The question is which pressure brings the minimum optical phonon frequency of LaB6 (Pm-3m) to 203 cm⁻¹, within 1 cm⁻¹. It is answered by LDA calculations carried out with CP2K 2026.2. Runs are available at 0, 2, 4, 6 and 8 GPa and at no intermediate or further settings.

Starting at 2 GPa, the calculated value is 194 cm⁻¹.

Too low a value was obtained. With only one run the direction is unknown, so a second one is done at 6 GPa. It gives 203 cm⁻¹. This is sufficiently close to the target of 203 cm⁻¹, so the search ends after two runs.